## Finding the biaxial strain in the (001) plane that gives Al4Sb3As (Amm2) a chosen volume per atom

The task is to find the biaxial strain in the (001) plane at which Al4Sb3As (Amm2) has a volume per atom of 27.94 Å³. A deviation of 0.05 Å³ is allowed. Each run uses PBE+D3 in CP2K 2026.2. The runs are limited to -0.8, 0, +0.8 and +1.6 %.

We start at +1.6 %. The result is 28.54 Å³. Our value is too high. It is known that stretching a crystal usually gives it more volume. This points to +0.8 % as the next setting. With +0.8 %, the value is 28.31 Å³. A straight line through the last two runs reaches the target at about -0.49 %. The nearest available setting is -0.8 %. It gives 27.84 Å³. The results at -0.8 % and +0.8 % lie on either side of the target. A run at 0 %, between them, gives 28.08 Å³. Here the target of 27.94 Å³ lies between two neighbouring settings, -0.8 % and 0 %. Neither of their results is within the tolerance. Of the two, -0.8 % comes closest, at 27.84 Å³. Interpolating linearly, the target would be met at about -0.47 %.